We search 13 crystals that contain yttrium for a band gap of 0.632 eV, within 0.100 eV, with one PBE calculation in CP2K per candidate.

Values of mean nearest-neighbour distance for all candidates, taken from earlier calculations, are as follows.

```
candidate	structure	mean nearest-neighbour distance (Å)
YSc4Al3N8	Pm	2.1535
YSc2InN4	I4/mmm	2.3301
Y2PtSnO6	R-3	2.1756
Y2AlGa2N5	I-4m2	2.0500
Y4Sb2O	I4/mmm	2.7245
LuYBiSb	R3m	3.0901
Y2Te2O	P-6m2	2.7380
YSc2F9	Cmmm	2.0483
YZn	CsCl type	3.1059
YPbPS	P4/mmm	2.9052
YAlGe	I4_1md	2.6687
Y6TaNbO14	C2/m	2.0969
YGa7P8	P3m1	2.4138
```

For crystals that contain yttrium, earlier results indicate that the band gap is mostly smaller where the mean nearest-neighbour distance is larger. This guides the choice.

First, YPbPS is calculated, giving 0.000 eV. This is too low, so a crystal with a smaller mean nearest-neighbour distance follows: Y2Te2O (2.7380 Å), which gives 0.557 eV. This is the crystal sought, and the search ends.